This section looks for a Young's modulus of 280 GPa, within 20 GPa, among 13 crystals that contain boron. We compute the Young's modulus of each candidate separately, with PBEsol in the unnamed plane-wave code.

Earlier calculations provide the volume per atom for each candidate, as listed in the table.

| candidate | volume per atom (Å³) |
|---|---|
| B3As2N (Cmc2_1) | 10.524 |
| PdW2B2 (Immm) | 11.184 |
| YB6 (Pm-3m) | 9.672 |
| B2PN (Cm) | 8.527 |
| AlB3As2P2 (R3m) | 14.290 |
| Al3InBAs5 (R3m) | 22.026 |
| Mo5B6 (Cmmm) | 9.727 |
| YPt6B2 (P6/mmm) | 16.078 |
| B6PN5 (P31m) | 6.776 |
| Sr3BPO3 (P6_3/mmc) | 18.633 |
| TiB2 (P6/mmm) | 8.371 |
| Ga3BSb3N (Cm) | 21.470 |
| ThWB4 (Cmmm) | 11.135 |

Earlier results for crystals that contain boron show that those with a larger volume per atom mostly have a lower Young's modulus. This guides the choice of candidate. The first candidate is B6PN5. Its Young's modulus comes out at 687 GPa. The value exceeds the target. A larger volume per atom is called for. Sr3BPO3 has 18.633 Å³ and gives 99 GPa. By a straight line through the last two results, the target needs a volume per atom of about 14.983 Å³. We pick AlB3As2P2, whose volume per atom of 14.290 Å³ is closest. It gives 150 GPa. Too low. The next candidate should have a smaller volume per atom. PdW2B2, at 11.184 Å³, gives 370 GPa. The search ended without a match. The results so far and the search rule place the wanted crystal at a volume per atom between 11.184 Å³ and 14.290 Å³. No untried candidate falls in that range. The closest result was that of PdW2B2, at 370 GPa.